Al2Ga3InN6 (P-4m2): density as controlled by biaxial strain in the (001) plane

The aim is to find the biaxial strain in the (001) plane at which Al2Ga3InN6 (P-4m2) has a density of 5.379 g/cm³ (tolerance 0.020 g/cm³). Calculations were run with MACE-MPA-0 in MACE 0.3.16. The available settings are limited to -1.5, 0, +1.5 and +3 %.

At 0 %, the starting point, the result is 5.350 g/cm³.

The value so far is too low. Since stretching a crystal usually lowers its density, the next run used -1.5 %, which gave 5.426 g/cm³. No setting meets the target. The results for the neighbouring settings -1.5 % and 0 % lie either side of 5.379 g/cm³, but neither falls within the tolerance. The closer of the two is 0 %, at 5.350 g/cm³, and a straight line between them reaches 5.379 g/cm³ at about -0.6 %.